The question is which of 15 crystals that contain zinc has a Debye temperature of 367.68 K, within 10.00 K. The Debye temperature is calculated with MACE-MPA-0 in MACE 0.3.16, one candidate at a time.

Previously calculated values of the volume per atom are shown below. Each row is one candidate.

\begin{tabular}{lr}
\hline
candidate & volume per atom (Å³) \\
\hline
LiZn2O3 (C2/c) & 9.60 \\
ZnCdCu2O4 (Cm) & 13.09 \\
Mg2Zn9SnO12 (P31m) & 12.87 \\
Mg2Zn2CdTe5 (Imm2) & 33.01 \\
ZnSiP2 (P-4m2) & 19.60 \\
V2Zn5Al (C222) & 14.50 \\
Sc3ZnGaCdO8 (R3m) & 12.46 \\
BaSrZnTeO6 (F-43m) & 13.72 \\
ZnAlSeN (R3m) & 15.71 \\
ZnPbBi2O6 (R3) & 14.68 \\
Y3Zn2Ag (P4/mmm) & 23.38 \\
Zn6CuO7 (Imm2) & 12.38 \\
Mg2ZnCdCu2O6 (Cm) & 12.83 \\
MgZn2Cd2O5 (C2/m) & 11.51 \\
MgZn2CdO4 (Cm) & 13.40 \\
\hline
\end{tabular}

Earlier results for crystals that contain zinc show a trend. Those with a larger volume per atom mostly have a lower Debye temperature. This trend guides the choice of candidates.

First, V2Zn5Al is calculated. It gives 319.31 K.

The value is too low. The next crystal, MgZn2Cd2O5, has a smaller volume per atom of 11.51 Å³. The result is 421.60 K.

A linear estimate from the last two results points to a volume per atom near 13.09 Å³. The closest remaining candidate is ZnCdCu2O4 (13.09 Å³). Its result is 270.15 K.

By a straight line through the last two results, the target lies near a volume per atom of 12.07 Å³. The next candidate is Zn6CuO7, with 12.38 Å³. It gives 361.83 K.

The result is within the tolerance of the target. This crystal is the answer, found after four runs.